### Strain along [001] under uniaxial stress and the volume per atom of Al2AsP (P-4m2)

Sought here is the strain along [001] under uniaxial stress at which Al2AsP (P-4m2) attains a volume per atom of 21.49 Å³, within 0.02 Å³, as calculated with LDA in VASP. At present, runs can be set up at -3, -1.5, 0, +1.5 and +3 % only.

With the first setting, 0 %, the value is 21.28 Å³. Because stretching a crystal usually gives it more volume, a value that is too low calls for a move toward +3 %. The run there gives 21.50 Å³. This lies within the tolerance, and the search ends here.